Using PBEsol in SIESTA 5.4.2, we will search for the biaxial strain in the (100) plane at which the mean nearest-neighbour distance of LiInO2 (I4_1/amd) comes to 2.1567 Å, allowing a deviation of 0.0020 Å. For this question, the allowed settings are 0, +1.2, +2.4 and +3.6 %. A run at any other setting is not possible.

To begin, a run at 0 % yields 2.1881 Å. At this point the search has one direction open: the first run used an end setting and its value was too high. So +2.4 % is next, and it gives 2.1677 Å. From the last two runs, a linear estimate puts the target at roughly +3.7 %. We take +3.6 %, the nearest available setting, and obtain 2.1563 Å. This result is close enough to the target of 2.1567 Å, and the search stops here after three runs.

All of the runs discussed so far are collected in the following table, from first to last.

<table>
<tr><th>strain (%)</th><th>mean nearest-neighbour distance (Å)</th></tr>
<tr><td>0</td><td>2.1881</td></tr>
<tr><td>2.4</td><td>2.1677</td></tr>
<tr><td>3.6</td><td>2.1563</td></tr>
</table>